At which share of As replaced by Sb does the volume per atom of Al3GaAs3P (Pm) come to 25.3 Å³, within 0.2 Å³? I answered this with r2SCAN calculations in the unnamed plane-wave code. The settings are limited to 0, 33.3, 66.7 and 100 %, so any run has to use one of them.

At 100 %, the first run gave 26.8 Å³. The first run, made at the limit of the available settings, produced a value that was too high. All remaining candidates therefore lay on one side of it, and of these I took 33.3 %, which gave 23.7 Å³.

Drawing a straight line through the last two results, I expected the target near 68 %. The closest setting I could use was 66.7 %, which gave 25.2 Å³. Since this lies within the tolerance, no further runs were needed. The search took three runs in total.